Which of 11 crystals that contain arsenic reaches a bulk modulus of 56.6 GPa, within 2.0 GPa? We answer this with PET-OMat-S in UPET, calculating one candidate at a time.

Earlier calculations give the volume per atom of each candidate, listed below.

\begin{tabular}{lrr}
\hline
candidate & structure & volume per atom (Å³) \\
\hline
B7As2P3N2 & Imm2 & 10.590 \\
NaMnAs & P4/nmm & 18.620 \\
Al4GaAs5 & R3m & 23.596 \\
AlGaSbAs & Cm & 26.750 \\
In2CdSnAsP3 & Cm & 27.113 \\
Ca2AsBr & P-6m2 & 33.550 \\
AlGa6SbAs6 & Cm & 24.663 \\
AlIn4As5 & Cm & 28.361 \\
Al4AsP3 & Cm & 21.502 \\
Ga7As2P3N2 & Imm2 & 18.657 \\
Al3AsP2 & Cm & 21.714 \\
\hline
\end{tabular}

Among crystals that contain arsenic, a larger volume per atom mostly goes with a lower bulk modulus, according to earlier results. The search uses this to pick candidates.

In2CdSnAsP3 comes first and gives a bulk modulus of 53.7 GPa. That is too low, so the next candidate has a smaller volume per atom: AlGaSbAs, at 26.750 Å³. It gives 53.7 GPa. Too low, so we choose AlGa6SbAs6, whose volume per atom is smaller at 24.663 Å³. Its result is 56.7 GPa. With this result inside the tolerance, the search is complete.